**Mean nearest-neighbour distance as a selection criterion within crystals that contain aluminium**

We searched 14 crystals that contain aluminium for one with a mean nearest-neighbour distance of 2.396 Å, to within 0.030 Å. Candidates were calculated one after the other with PBEsol in Quantum ESPRESSO 7.5. For all candidates, the mean atomic mass is already known. The values are given in the following table.

\begin{tabular}{lrr}
\hline
candidate & structure & mean atomic mass (u) \\
\hline
TiNbAlC & P-3m1 & 44.9 \\
ScAl2InN4 & R3m & 33.7 \\
AlAu2BC2 & P-6m2 & 76.0 \\
KAlSiO4 & P6\_3 & 22.6 \\
AlGa4In3P8 & Pm & 56.1 \\
La6AlSb & P4/mmm & 122.8 \\
AlIn3Sb2P2 & R3m & 84.6 \\
Al2CoNi & P2\_1 & 42.9 \\
Al5B2As7 & R3m & 48.6 \\
AlFe2O4 & spinel & 29.0 \\
ScAlSi2O7 & C2 & 21.8 \\
AlIn4N5 & I4/mmm & 55.6 \\
Al3GaP4 & Amm2 & 34.3 \\
Al2Pd & P-62m & 53.5 \\
\hline
\end{tabular}

Among crystals that contain aluminium, a higher mean atomic mass mostly goes with a larger mean nearest-neighbour distance, according to earlier results. This guides which candidate to try next.

Starting with Al2Pd, we obtain a mean nearest-neighbour distance of 2.596 Å. Too high a value calls for a lower mean atomic mass. The next candidate is Al2CoNi, at 42.9 u, and it gives 2.377 Å. That matches the target of 2.396 Å, so this is the crystal sought, found after two runs.